The search determines the thickness of a film with (100) faces at which the mean nearest-neighbour distance of Sc3In2N5 (C2/m) reaches 2.15 Å to within 0.01 Å, using PBEsol calculations in VASP. Values exist only at 4.6, 9.2, 13.8 and 18.4 Å, with no intermediate settings.

The first run, at 4.6 Å, gives 2.12 Å.

With the first run at the end of the range already too low, the remaining candidates lie on one side. Of these, 9.2 Å comes next and gives 2.15 Å.

This meets the target within the tolerance and concludes the search.